Of 11 crystals that contain indium, which reaches a transverse speed of sound of 4.55 km/s (tolerance 0.07 km/s)? Each candidate is calculated in turn with PET-OMat-S in UPET. Each candidate's mean atomic mass is already available:

| candidate | mean atomic mass (u) |
|---|---|
| Mg3InC (Pm-3m) | 39.9 |
| Sc3AlIn2N6 (C2/m) | 39.6 |
| ScIn2N3 (Immm) | 52.8 |
| LuIn3C3 (P6_3/mmc) | 79.4 |
| ZnIn2TeSe3 (Cm) | 94.2 |
| InNi3 (Pmmm) | 72.7 |
| AlGaIn2Sb4 (R3m) | 101.7 |
| AlGa3InAs5 (R3m) | 72.6 |
| In3Sb2P (I-4m2) | 103.2 |
| Al2In3P5 (R3m) | 55.3 |
| AlIn5As3P3 (Cm) | 76.6 |

The choice of candidate relies on earlier results for crystals that contain indium, in which a higher mean atomic mass mostly came with a lower transverse speed of sound.

First candidate: AlGaIn2Sb4, with a transverse speed of sound of 2.05 km/s.

A lower mean atomic mass should raise the result. Candidate Mg3InC (39.9 u) gives 3.13 km/s.

Since the value is below the target, Sc3AlIn2N6 follows, with its lower mean atomic mass of 39.6 u. It gives 4.55 km/s.

That matches the target within tolerance. The search ends with this crystal.